Biaxial strain in the (010) plane required for a target minimum direct gap of BaTiO3 (Amm2)

The biaxial strain in the (010) plane is sought at which BaTiO3 (Amm2) has a minimum direct gap of 3.37 eV within 0.01 eV. Each run is an r2SCAN calculation in Quantum ESPRESSO. Structures had been relaxed with PBE before these calculations. Settings other than -4.5, -3, -1.5 and 0 % are not available.

The search begins at 0 %, giving 3.41 eV.

With the first run at an extreme setting giving too high a value, the search can continue on one side only. It continues with -1.5 %, which gives 3.37 eV.

The result is within the tolerance, so the search stops here, after two runs.